The task is to find, among 8 films that contain aluminium, a crystal whose surface energy is 1.27 J/m², to within 0.06 J/m². Each candidate is calculated in turn with r2SCAN in VASP. For each candidate, the mean nearest-neighbour distance is known from earlier calculations:

```
candidate          crystal structure    film  mean nearest-neighbour distance (Å)
AlGa2In2P5(11-20)                R3m   4.0 Å                               2.3449
Al2B3As5(100)                     C2   8.2 Å                               2.1777
Al2AsP(11-20)                    R3m   3.9 Å                               2.3151
AlB2N3(010)                       Cc  12.1 Å                               1.5069
TiAl2(001)                  I4_1/amd  12.1 Å                               2.7235
Al2GaInN4(010)                    Cm   4.8 Å                               1.8714
Al2GaBi3(010)                   Imm2  13.5 Å                               2.7471
Al3Sb2As(010)                   Imm2   6.4 Å                               2.5424
```

Since earlier results for films that contain aluminium show that a larger mean nearest-neighbour distance mostly goes with a lower surface energy, we can use the mean nearest-neighbour distance to guide the choice.

1. First we calculate Al2GaInN4(010) and obtain 2.03 J/m².
2. Too high. Al2AsP(11-20), with a larger mean nearest-neighbour distance of 2.3151 Å, comes next. It yields 0.75 J/m².
3. A straight line through the last two results puts the target at a mean nearest-neighbour distance of about 2.1348 Å. Of the remaining candidates, Al2B3As5(100) comes nearest, with 2.1777 Å, and gives 1.53 J/m².

After three runs, it is worth taking stock. The rule behind the search, together with the values computed so far, places the wanted mean nearest-neighbour distance between 2.1777 Å and 2.3151 Å. None of the candidates left to try has a value in that interval, so the search stops at this point. Of the crystals computed, Al2B3As5(100) came closest, at 1.53 J/m².